At which share of Se replaced by S does the lattice parameter b of Sn2Pb3Te3Se2 (Imm2) come to 22.57 Å, within 0.01 Å? Calculations with MACE-MPA-0 in MACE 0.3.16 answer this. No values are stored for settings other than 0, 25, 50, 75 and 100 %.

First, at 75 %: 22.37 Å. The value is below the target. With only one run, the direction is not yet known, so 25 % is tried next and gives 22.49 Å.

The last step went the right way but not far enough, so the next run goes further, to 0 %. It gives 22.57 Å. With the target of 22.57 Å met within the tolerance, the search ends.

All runs from the description above are collected here in the order of execution.

```
share replaced (%)  b (Å)
75                  22.37
25                  22.49
0                   22.57
```